**Matching a required volume per atom among crystals that contain selenium**

One at a time, candidates from 14 crystals that contain selenium are calculated with vdW-DF in SIESTA until one shows a volume per atom of 29.2 Å³, within 0.3 Å³.

For all candidates, the mean atomic mass is known beforehand. It is listed below.

```
candidate	structure	mean atomic mass (u)
MgZrSeC	P3m1	51.63
LaAuSe2	Pnnm	123.46
Cd5TeSeS3	Imm2	86.48
CaZrSeC	P3m1	55.57
Ta2Se5	Cmmm	108.11
FeSe	rock salt	67.41
MgSe	rock salt	51.64
ZnHg3Se2S2	P3m1	111.15
Na2Au2TeSe	Amm2	107.75
ZrCdSeC	P3m1	73.65
CdHgSeS	P3m1	106.01
Zr2HfTiSe8	Amm2	86.71
Nb3Se4	P6_3/m	84.94
MgCdSeS	P3m1	61.94
```

For crystals that contain selenium, previous results indicate that the volume per atom is mostly larger where the mean atomic mass is higher. The search uses this to select candidates. For MgZrSeC, the first candidate, the calculated volume per atom is 23.4 Å³. This is too low, so a crystal with a higher mean atomic mass comes next: Zr2HfTiSe8, with a mean atomic mass of 86.71 u. It gives 29.0 Å³. It is thus the crystal that was looked for.